This search looked for a crystal among 10 crystals that contain strontium whose formation energy was -2.179 eV/atom to within 0.090 eV/atom. Each candidate was calculated separately with PBEsol in VASP.

Values of mean nearest-neighbour distance for each candidate, taken from earlier calculations, were as follows.

<table>
<tr><th>candidate</th><th>structure</th><th>mean nearest-neighbour distance (Å)</th></tr>
<tr><td>Sr3Ca3Hg4</td><td>Amm2</td><td>3.2604</td></tr>
<tr><td>SrMg3Se4</td><td>Pm-3m</td><td>2.8516</td></tr>
<tr><td>Sr2MgS3</td><td>P-3m1</td><td>2.8236</td></tr>
<tr><td>Sr3CaO4</td><td>Pm-3m</td><td>2.5290</td></tr>
<tr><td>SrSnO2</td><td>P2_1/c</td><td>2.2096</td></tr>
<tr><td>SrCdI2F2</td><td>R-3m</td><td>2.7094</td></tr>
<tr><td>SrZr2PbO6</td><td>P4/mmm</td><td>2.2355</td></tr>
<tr><td>SrNb2O6</td><td>P4/mmm</td><td>2.0429</td></tr>
<tr><td>Sr3P4</td><td>Fdd2</td><td>2.5725</td></tr>
<tr><td>Sr3Zr3In2N2</td><td>P-4m2</td><td>2.5228</td></tr>
</table>

The choice was guided by earlier results for crystals that contain strontium: in most of them, a larger mean nearest-neighbour distance came with a higher formation energy.

Starting with SrNb2O6, the result was -2.961 eV/atom.

To bring the value up toward the target, SrZr2PbO6 was taken next for its larger mean nearest-neighbour distance of 2.2355 Å. The result was -2.944 eV/atom.

Since the last result fell short of the target, Sr3CaO4 was tried next, as its mean nearest-neighbour distance of 2.5290 Å was larger. It gave -2.856 eV/atom.

The result was below the target, so the next candidate had a larger mean nearest-neighbour distance. This was Sr2MgS3 (2.8236 Å), which gave -1.897 eV/atom.

A straight line through the last two results put the target at a mean nearest-neighbour distance of about 2.7370 Å. Of the remaining candidates, SrCdI2F2 came nearest, with 2.7094 Å, and it gave -2.241 eV/atom.

The tolerance was met with this crystal, and the search ended.